At which strain along [1-100] under uniaxial stress does the uniaxial stress of Li8GeO6 (P6_3cm) reach 0.5 GPa, within 0.1 GPa? Calculations with PET-OMat-S in UPET answer this. We can compute the crystal only at -1, -0.5, +0.5 and +1 %.

We start at +1 % and obtain 1.2 GPa. So far the result is too high, and physics points the way: more stretching needs more tensile stress. The search therefore tries +0.5 % and obtains 0.6 GPa. With 0.6 GPa at +0.5 %, the search reaches its goal of 0.5 GPa after two runs.